Selecting from films that contain aluminium by electron affinity

The task is to find, among 14 films that contain aluminium, a crystal whose electron affinity is 5.07 eV, within 0.06 eV. Each candidate is calculated in turn with PBE as implemented in VASP. As a starting point, the table below gives the band gap of each candidate, taken from earlier calculations.

```json
[
  {"candidate": "AlGaInP3(11-20)", "crystal structure": "P3m1", "film": "8.0 Å", "band gap (eV)": 1.42},
  {"candidate": "Al4BiSbAs2(11-20)", "crystal structure": "R3m", "film": "8.5 Å", "band gap (eV)": 0.78},
  {"candidate": "AlGaO3(100)", "crystal structure": "C2/m", "film": "11.9 Å", "band gap (eV)": 3.07},
  {"candidate": "Al3AsP2(11-20)", "crystal structure": "P3m1", "film": "5.9 Å", "band gap (eV)": 0.39},
  {"candidate": "Al5AsP4(100)", "crystal structure": "I-4", "film": "4.4 Å", "band gap (eV)": 0.83},
  {"candidate": "AlGa2InAs4(11-20)", "crystal structure": "R3m", "film": "4.1 Å", "band gap (eV)": 1.69},
  {"candidate": "Al2GaInP4(010)", "crystal structure": "Cm", "film": "6.0 Å", "band gap (eV)": 0.60},
  {"candidate": "AlGa4P5(100)", "crystal structure": "I-4", "film": "17.4 Å", "band gap (eV)": 1.19},
  {"candidate": "Al2GaAs3(010)", "crystal structure": "–", "film": "12 Å, As at the surface", "band gap (eV)": 1.07},
  {"candidate": "AlGa2Sb2As(100)", "crystal structure": "Imm2", "film": "8.6 Å", "band gap (eV)": 0.49},
  {"candidate": "Al2In3SbAs4(11-20)", "crystal structure": "R3m", "film": "8.6 Å", "band gap (eV)": 1.02},
  {"candidate": "InAlN2(11-20)", "crystal structure": "R3m", "film": "6.7 Å", "band gap (eV)": 0.93},
  {"candidate": "ScAlN2(100)", "crystal structure": "C2/m", "film": "19.7 Å", "band gap (eV)": 1.02},
  {"candidate": "ScAl2InO6(001)", "crystal structure": "P2_1/c", "film": "7.7 Å", "band gap (eV)": 1.35}
]
```

Among films that contain aluminium, a larger band gap has mostly gone together with a smaller electron affinity in earlier results, and the choice of candidates is guided by this.

The first candidate is Al5AsP4(100), with an electron affinity of 4.64 eV. The result lies below the target. Moving to a smaller band gap, we calculate Al3AsP2(11-20) (band gap 0.39 eV) and find 5.09 eV. This crystal is therefore the one that was sought, and the search ends after two runs.